This part looks for a crystal among 14 crystals that contain zirconium whose formation energy is -1.92 eV/atom, with a tolerance of 0.10 eV/atom. Candidates are calculated one after the other with r2SCAN, using VASP.

The mean nearest-neighbour distance of each candidate is already known from earlier calculations and is listed in the table below.

| candidate | mean nearest-neighbour distance (Å) |
|---|---|
| ZrNbO4 (R-3m) | 2.1609 |
| Zr2SnPbO6 (Pmm2) | 2.1202 |
| Zr4SeC2S (P-3m1) | 2.4366 |
| Zr2TeC (P6_3/mmc) | 2.5199 |
| BaSr2Zr3O9 (P4/mmm) | 2.2486 |
| Zr3HfC2N2 (Pmm2) | 2.2741 |
| ZrAlWC (P-3m1) | 2.3399 |
| ZrFe2Sn (Heusler) | 2.6843 |
| ZrHfTi6N8 (Amm2) | 2.1310 |
| Zr3NbC4 (Pm-3m) | 2.3247 |
| ZrHfTi2N4 (Cmme) | 2.1757 |
| Zr2TaN3 (I4/mmm) | 2.2320 |
| ZrGeN2 (P4/mmm) | 2.2861 |
| ZrNbIr2 (Amm2) | 2.6883 |

Earlier results for crystals that contain zirconium show that those with a larger mean nearest-neighbour distance mostly also have a higher formation energy. This was used to guide the choice of candidates.

The search starts with ZrGeN2, which gives -0.61 eV/atom.

This is too high, so the next candidate has a smaller mean nearest-neighbour distance: Zr2SnPbO6, with 2.1202 Å. It gives -2.71 eV/atom.

The last two results give a straight line. The target lies at a mean nearest-neighbour distance of about 2.1826 Å. Of the candidates left, ZrHfTi2N4 is closest (2.1757 Å). It gives -1.95 eV/atom.

With this value inside the tolerance, this crystal is the one that was looked for.